Candidates are drawn from 10 crystals of space group I4_1/amd, and for each in turn the minimum optical phonon frequency is calculated with HSE06 in the unnamed plane-wave code. The aim is a value of 151.98 cm⁻¹, within 4.00 cm⁻¹.

Values of the mean nearest-neighbour distance from earlier calculations are given for each candidate in the table below.

| candidate | mean nearest-neighbour distance (Å) |
|---|---|
| Sn | 3.041 |
| LaGa2 | 2.778 |
| Ti2N | 2.029 |
| LaSi2 | 2.590 |
| LaGe2 | 2.783 |
| HfSiO4 | 1.705 |
| LuVO4 | 1.789 |
| BaCu2O2 | 1.993 |
| ZrSiO4 | 1.707 |
| SrAg2S2 | 2.506 |

Within crystals of space group I4_1/amd, earlier work shows that a lower minimum optical phonon frequency is mostly found together with a larger mean nearest-neighbour distance, and candidates are chosen accordingly.

The first calculation, for SrAg2S2, yields 20.44 cm⁻¹.

With the result below the target, HfSiO4 follows, having a mean nearest-neighbour distance of 1.705 Å, which is smaller. Its result is 150.98 cm⁻¹.

The result falls within the tolerance of the target, so this is the crystal being sought.